Searching among crystals of space group P-3m1 for a target volume per atom

The task is to find, among 9 crystals of space group P-3m1, one whose volume per atom is 29.0 Å³ to within 0.5 Å³. Each candidate is calculated in turn with PET-OMat-S in UPET 0.3.1. The mean atomic mass of all candidates is known beforehand and is given in the table.

| candidate | mean atomic mass (u) |
|---|---|
| Mg4CdCoO6 | 30.4 |
| AlGa2Co2 | 56.9 |
| GaIn2N3 | 56.9 |
| BaPb2S3 | 108.0 |
| Ta2WC3 | 97.0 |
| Cr2NiO3 | 35.1 |
| Sr3Zr2NbO9 | 45.5 |
| CrCuTe2 | 92.7 |
| Ag3Bi2SbS6 | 88.0 |

Earlier results for crystals of space group P-3m1 show that those with a higher mean atomic mass mostly have a larger volume per atom. We use this to guide the choice.

1. The first candidate is GaIn2N3, and its volume per atom comes out as 12.0 Å³.
2. Since we are below the target, we move to a higher mean atomic mass. The candidate is BaPb2S3 (108.0 u), and it gives 29.2 Å³.

This result agrees with 29.0 Å³ within the tolerance, and the search ends with this crystal after two runs.